Among 9 crystals that contain aluminium, we looked for a crystal with a minimum direct gap of 5.9 eV, within 0.1 eV. Each candidate was calculated separately with mBJ in VASP 6.6.1. All structures used here had first been relaxed with PBE.

The known mean atomic mass of each candidate is given below.

```
candidate  structure  mean atomic mass (u)
YScAl2O6       I-42m                  28.4
ScAlO3           R3c                  24.0
AlInSe3         R-3c                  75.7
Rb6AlGaO6         Cm                  50.4
Al3As2P        I-4m2                  43.6
TaAlO4          Cmmm                  45.3
GaAlAs2        P-4m2                  61.6
Y2ScAlO6      P4/mmm                  34.6
AlGa2InO6         R3                  37.7
```

For crystals that contain aluminium, earlier results had shown that the mean atomic mass and the minimum direct gap mostly moved in opposite directions, with a higher mean atomic mass giving a smaller minimum direct gap. We relied on this when choosing.

We started with GaAlAs2, which gave 1.8 eV.

That was too low, so a crystal with a lower mean atomic mass came next: ScAlO3, whose mean atomic mass was 24.0 u. It gave 6.0 eV.

This was the crystal in question, found after two runs.